**Finding the pressure that gives YInMoSnS8 (I-4m2) a chosen mean nearest-neighbour distance**

What pressure gives YInMoSnS8 (I-4m2) a mean nearest-neighbour distance of 2.3440 Å, within 0.0020 Å? PBEsol calculations in VASP provide the answer. Calculations are available only at 0, 1.5, 3 and 4.5 GPa.

The search starts at 0 GPa, which gives 2.3586 Å. 3 GPa comes next and gives 2.3329 Å. It was chosen because the value so far is too high and pressure usually brings the atoms closer together.

A linear estimate from the last two runs puts the target near 1.7 GPa. The closest available setting is 1.5 GPa, which gives 2.3451 Å. The result is within the tolerance, and no further run is needed.